The pressure that gives Ti2PN (P4/mmm) a chosen Fermi velocity

At which pressure does the Fermi velocity of Ti2PN (P4/mmm) reach 5.265 ×10⁵ m/s? A deviation of 0.020 ×10⁵ m/s is allowed. The runs use LDA in GPAW. These calculations used fixed structures. They had been relaxed earlier with PBE. The settings at which a calculation may be performed are restricted to 0, 3, 6, 9 and 12 GPa.

A first calculation at 3 GPa gives 5.213 ×10⁵ m/s. The value is too low. With one run, the direction is open. A second run at 9 GPa yields 5.381 ×10⁵ m/s. A linear estimate puts the target near 4.9 GPa. The nearest setting available is 6 GPa. There the result is 5.299 ×10⁵ m/s. Result: no setting fits. The neighbours 3 GPa and 6 GPa straddle the target of 5.265 ×10⁵ m/s. Both miss it by more than the tolerance. The closer value is 5.299 ×10⁵ m/s, for 6 GPa. A straight line between the two results reaches the target at about 4.8 GPa.

Below is a summary of all runs. They follow the order in which they were carried out.

| pressure (GPa) | mean Fermi velocity (×10⁵ m/s) |
|---|---|
| 3 | 5.213 |
| 9 | 5.381 |
| 6 | 5.299 |